An electron affinity of 6.33 eV, within 0.10 eV, is sought among 11 films that contain oxygen. Candidates are calculated one after another with MS2 in VASP 6.6.1. The crystal structures had been relaxed with r2SCAN before these calculations. The table lists the candidates with their band gap. The values come from earlier calculations.

| candidate | crystal structure | film | band gap (eV) |
|---|---|---|---|
| KAlMo2O8(10-10) | P-3m1 | 9.7 Å | 0.666 |
| Ca2PbO4(010) | Pbam | 9.7 Å | 1.847 |
| HfSnO4(100) | Cmmm | 10.2 Å | 1.409 |
| NaMoO3F(010) | P2_1/m | 3.7 Å | 4.008 |
| YAsO4(110) | I4_1/amd | 5.0 Å | 4.031 |
| Ta2O5(001) | C2/c | 8.0 Å | 3.195 |
| SnO2(0001) | P3_221 | 6.3 Å | 1.641 |
| NbBiO4(110) | Cmc2_1 | 11.3 Å | 2.798 |
| NaNO2(010) | Imm2 | 13.5 Å | 2.387 |
| SiGeO4(010) | Cmmm | 9.2 Å | 2.478 |
| MgSb2O6(100) | P4_2/mnm | 7.1 Å | 2.202 |

In films that contain oxygen, the band gap and the electron affinity mostly move in opposite directions, as earlier results show. Those with a larger band gap thus tend to have a smaller electron affinity. This guided the search. The first calculation, for YAsO4(110), gives 3.71 eV. This is too low. A crystal with a smaller band gap is next. This is SnO2(0001), with a band gap of 1.641 eV. It gives 6.27 eV. This crystal is therefore the one sought.